### The in-plane stress of Mg6ZnO7 (C2/m) as a function of biaxial strain in the (100) plane

Calculations with rigid-ion Morse in LAMMPS 22 Jul 2025 are used to find the biaxial strain in the (100) plane at which the in-plane stress of Mg6ZnO7 (C2/m) comes to -3.509 GPa, to within 0.300 GPa. Calculations are available only at -1, -0.5, +0.5 and +1 %.

Initially, a run is made at -0.5 %. It returns -1.759 GPa. More stretching needs more tensile stress, as is known. As the value so far is too high, the search continues with -1 %, which produces -3.605 GPa. This is within the tolerance of the target, and the search ends here. By interpolation between the runs, the exact target of -3.509 GPa would correspond to about -0.974 %.